The question here is which of 13 films that contain titanium has a density of states near the Fermi level of 0.37 states/eV per atom, within 0.03 states/eV per atom. The density of states near the Fermi level is calculated with LDA in the unnamed plane-wave code, one candidate at a time. The following table gives the mean nearest-neighbour distance of the candidates, as found in earlier calculations.

| candidate | crystal structure | film | mean nearest-neighbour distance (Å) |
|---|---|---|---|
| HfTiTaN3(11-20) | P3m1 | 6.1 Å | 2.03 |
| TiAg(100) | P4/nmm | 7.1 Å | 2.70 |
| TiW(100) | Cmmm | 7.8 Å | 2.59 |
| Ti3Ir3S2O10(100) | – | 10 Å, S at the surface | 1.98 |
| Ti6C5N(010) | C2/m | 4.5 Å | 2.08 |
| Ti4Ta(10-10) | – | 13 Å, Ta at the surface | 2.66 |
| Ti2CoCu(010) | P2_1/m | 6.0 Å | 2.28 |
| TiMo3C2N2(11-20) | P-3m1 | 7.1 Å | 2.05 |
| TiVO4(010) | Cmmm | 9.7 Å | 1.86 |
| TiIrO4(100) | Cmmm | 6.4 Å | 1.88 |
| TiTaSi2(100) | – | 10 Å, Ti at the surface | 2.54 |
| TiGe2(100) | Fddd | 6.2 Å | 2.52 |
| TiS(10-10) | NiAs type | 8.3 Å | 2.36 |

The choice is guided by a trend seen in earlier results for films that contain titanium: a larger mean nearest-neighbour distance mostly comes with a higher density of states near the Fermi level.

Starting with TiGe2(100), we obtain 0.88 states/eV per atom.

Since the result is too high, we move to HfTiTaN3(11-20), whose mean nearest-neighbour distance of 2.03 Å is smaller. Its result is 0.56 states/eV per atom.

The value lies above the target, so the next candidate should have a smaller mean nearest-neighbour distance. We choose TiVO4(010) (1.86 Å) and obtain 0.38 states/eV per atom.

This is the crystal that was sought, so the search ends here.